## Which of the crystals of four elements has the required effective electron mass

Target: an effective electron mass of 0.407 mₑ, within 0.010 mₑ, among 10 crystals of four elements. Candidates were calculated one by one with PW91 in FLEUR. The geometries used here come from an earlier relaxation with r2SCAN. Previous calculations provide the band gap for every candidate, listed below.

| candidate | structure | band gap (eV) |
|---|---|---|
| RbKCa2F6 | Fm-3m | 6.5 |
| Zn4TeSe2S | P3m1 | 0.4 |
| BaHfSO2 | P4/mmm | 2.1 |
| RbKMg2F6 | Fm-3m | 7.4 |
| RbKCd2F6 | Fm-3m | 3.2 |
| ZrTiSn2O6 | Fm-3m | 1.8 |
| MgPbTeSe | P3m1 | 0.8 |
| MgSnTeSe | P3m1 | 0.3 |
| La2ScAlO6 | I4/m | 3.6 |
| Cs2AgSbCl6 | Fm-3m | 1.3 |

For crystals of four elements, earlier results show that a larger band gap mostly goes with a larger effective electron mass. The choice of candidate follows this.

1. Starting with RbKCd2F6, we obtain 0.444 mₑ.
2. The value is too high, so the next candidate, BaHfSO2, has a smaller band gap (2.1 eV). It yields 0.402 mₑ.

This is the crystal sought, so the search ends here.